## Choice of pressure for a required mean nearest-neighbour distance in PtIr5W6 (Pmm2)

Task: find the pressure at which the mean nearest-neighbour distance of PtIr5W6 (Pmm2) reaches 2.703 Å, within 0.001 Å. Calculations use PBEsol in GPAW. We can run at 0, 2.5, 5 and 10 GPa and at no other setting.

The first run is at 0 GPa. It gives 2.708 Å. Current result: too high. From physics, pressure usually brings the atoms closer together. So the search moves to 2.5 GPa. Result: 2.703 Å. The result is close enough to 2.703 Å. The search ends here, after two runs.